Using VASP 6.6.1 and PBEsol, we search for the biaxial strain in the (0001) plane at which Zn2TeS (R3m) reaches a volume per atom of 23.21 Å³ within 0.05 Å³. Calculations are available only at the following settings: -1.6, -0.8, 0, +0.8 and +1.6 %.

At 0 %, the first result is 23.47 Å³. The value so far is too high. Because stretching a crystal usually gives it more volume, the next setting should lie on the side this indicates, so we try -0.8 %. It gives 23.21 Å³. Since this result is within the tolerance of the target, no further run is needed.